For ScInCdO4 (R3m), we are looking for the thickness of a film with (11-20) faces that gives a mean nearest-neighbour distance of 2.0799 Å within 0.0020 Å. Each run is a PET-MAD-S 1.6+D3(BJ) calculation in UPET 0.3.1. Only 3.4, 5.1, 6.8 and 8.5 Å are open to us as settings for the runs.

The first run, at 6.8 Å, gives 2.0722 Å. This falls short of the target, and a single run gives no direction, so we added a run at 8.5 Å. The result is 2.0793 Å. That result falls inside the tolerance, which completes the search.